### Finding a crystal with a given change in volume per atom among point defects in crystals that contain mercury

The question here is which of 15 point defects in crystals that contain mercury has a change in volume per atom of -0.42 %, to within 0.08 %. We calculate the change in volume per atom for one candidate at a time with LDA in CP2K.

Earlier calculations give the following distances to the site's neighbours for the candidates.

```
candidate,crystal structure,defect,mean distance to neighbours (Å)
Cd3Hg3Se4S2,P3m1,8.33% Sb,2.70
CdHg2Te2Se,P3m1,"As-doped, cell of 24 atoms",2.56
CdHg2Te3,Imm2,"Ga-doped, cell of 30 atoms",2.67
ZnHgS2,Cm,"Se-doped, cell of 36 atoms",2.49
Cd2HgS3,Imm2,"Al-doped, −0.75% biaxial strain in the (001) plane, cell of 30 atoms",2.27
Zn3HgS4,Pm,"8.33% Al, +2% biaxial strain in the (010) plane",2.31
Na4HgP2,R-3m,"Se-doped, cell of 28 atoms",2.52
HgZnTe2,P6_3mc,"Ga-doped, cell of 32 atoms",2.74
ZnHg3Se2S2,Pmm2,"As-doped, cell of 32 atoms",2.48
Cd4Hg2SeS5,P3m1,"Al-doped, cell of 36 atoms",2.36
CuAgHgGeTe4,I-4,"Sb-doped, cell of 32 atoms",2.85
MgHgS2,R3m,"Al-doped, +1.5% biaxial strain in the (0001) plane, cell of 28 atoms",2.27
CdHgSeS,P3m1,"P-doped, cell of 36 atoms",2.46
CdHgTeS,P3m1,"25% V, +0.8% biaxial strain in the (0001) plane",2.53
Ti2HgSn,Pmmm,12.5% Bi,2.98
```

In earlier work on point defects in crystals that contain mercury, the change in volume per atom has generally been larger where the distance to the site's neighbours is larger, so we pick candidates with that in mind.

The search begins with As-doped CdHg2Te2Se, giving -0.81 %.

The value falls short of the target, which points to a larger distance to the site's neighbours. The next candidate is Ga-doped CdHg2Te3, with 2.67 Å, giving -0.44 %.

This is the crystal we were looking for, so the search ends here.